This section searches 14 crystals that contain silicon for a volume per atom of 9.91 Å³, with a tolerance of 0.60 Å³. The volume per atom of each candidate is computed in turn with SIESTA 5.4.2 at the WC level. Each candidate is listed below with its known mean atomic mass.

<table>
<tr><th>candidate</th><th>structure</th><th>mean atomic mass (u)</th></tr>
<tr><td>ScInSi2O7</td><td>C2</td><td>29.81</td></tr>
<tr><td>Mg4SiGe</td><td>P4/mmm</td><td>32.99</td></tr>
<tr><td>CdSiO3</td><td>R32</td><td>37.70</td></tr>
<tr><td>Si7C</td><td>R-3m</td><td>26.08</td></tr>
<tr><td>Zn2SiSnBi4</td><td>I-4</td><td>139.18</td></tr>
<tr><td>NiRuSi4</td><td>R-3m</td><td>45.35</td></tr>
<tr><td>Si3N4</td><td>I-43d</td><td>20.04</td></tr>
<tr><td>TiPtSi2</td><td>P2_1/m</td><td>74.78</td></tr>
<tr><td>SiPb2C</td><td>R3m</td><td>113.62</td></tr>
<tr><td>Si2GeC</td><td>P3m1</td><td>35.20</td></tr>
<tr><td>BaSi2</td><td>CdI2 type</td><td>64.50</td></tr>
<tr><td>Si11Pb</td><td>P3m1</td><td>43.01</td></tr>
<tr><td>HfSi2O6</td><td>C222</td><td>36.74</td></tr>
<tr><td>ZnSiO3</td><td>R-3</td><td>28.29</td></tr>
</table>

The choice was guided by earlier results for crystals that contain silicon, in which a higher mean atomic mass mostly comes with a larger volume per atom. Mg4SiGe is calculated first. Its volume per atom is 21.58 Å³. Too high a value calls for a lower mean atomic mass. The next candidate, Si3N4 with 20.04 u, gives 9.71 Å³. This crystal is therefore the one that was looked for.